Matching a required longitudinal speed of sound within crystals of four elements

Among 14 crystals of four elements, we look for one whose longitudinal speed of sound equals 7.63 km/s within 0.20 km/s. MACE calculates the longitudinal speed of sound at the MACE-MPA-0 level for one candidate at a time.

Earlier calculations give the volume per atom of each candidate, as listed below.

| candidate | structure | volume per atom (Å³) |
|---|---|---|
| Ir3RuSi3Ge | R3 | 13.446 |
| AlCoCuRu | F-43m | 12.653 |
| LuZnAlPd | F-43m | 17.565 |
| ZrNbWC3 | P3m1 | 11.524 |
| Mg4SiSnO8 | C2/m | 10.996 |
| SiGe2SnO8 | P-1 | 9.936 |
| HfTiTaSi6 | P2 | 14.865 |
| Be2Cd4Se3S3 | P3m1 | 23.797 |
| Al3CoNiIr | P3m1 | 12.624 |
| Sc2GeSnO7 | Cm | 13.806 |
| YScAl2O6 | P-3m1 | 11.310 |
| Ta2NbVC2 | P3m1 | 13.270 |
| AuPdSn6Bi2 | C2 | 26.599 |
| InCoNi2Sb | P3m1 | 15.725 |

For crystals of four elements, earlier results link a larger volume per atom to a lower longitudinal speed of sound in most cases, and the search follows this trend. Starting with Be2Cd4Se3S3, we obtain 4.10 km/s. The result falls short of the target. We move to a smaller volume per atom and take Sc2GeSnO7 (13.806 Å³), which yields 6.37 km/s. Below target. Next comes Mg4SiSnO8, with a smaller volume per atom (10.996 Å³), and the result is 7.75 km/s. This crystal meets the target of 7.63 km/s, so the search ends after three runs.